### Picking one of the crystals of space group Cc by its formation energy

We have 12 crystals of space group Cc. We want one with a formation energy of -2.70 eV/atom, give or take 0.09 eV/atom. Each candidate is calculated in turn, using PBE in VASP.

From earlier calculations, we have the following values of volume per atom.

```json
[
  {"candidate": "V2AsP7", "volume per atom (Å³)": 16.4},
  {"candidate": "Cd3TeSeS", "volume per atom (Å³)": 30.5},
  {"candidate": "Mg2VAlO6", "volume per atom (Å³)": 11.7},
  {"candidate": "ScIn2N3", "volume per atom (Å³)": 15.6},
  {"candidate": "Sr2Hf2Pb2Bi", "volume per atom (Å³)": 30.8},
  {"candidate": "HfAu2S3", "volume per atom (Å³)": 28.8},
  {"candidate": "In5AsP3N", "volume per atom (Å³)": 24.6},
  {"candidate": "Ca3Co3Cu5Sn4", "volume per atom (Å³)": 18.2},
  {"candidate": "YNbMn2O6", "volume per atom (Å³)": 13.8},
  {"candidate": "Hf3RuN2", "volume per atom (Å³)": 14.2},
  {"candidate": "NbBiO5", "volume per atom (Å³)": 13.4},
  {"candidate": "GeSnO4", "volume per atom (Å³)": 22.7}
]
```

Among crystals of space group Cc, a larger volume per atom mostly goes with a higher formation energy. This guides our choice.

1. We start with Hf3RuN2. The result is -0.94 eV/atom.
2. Above the target, so the next candidate should have a smaller volume per atom. Mg2VAlO6, at 11.7 Å³, gives -2.68 eV/atom.

So this is the crystal that matches the target of -2.70 eV/atom. The search ends.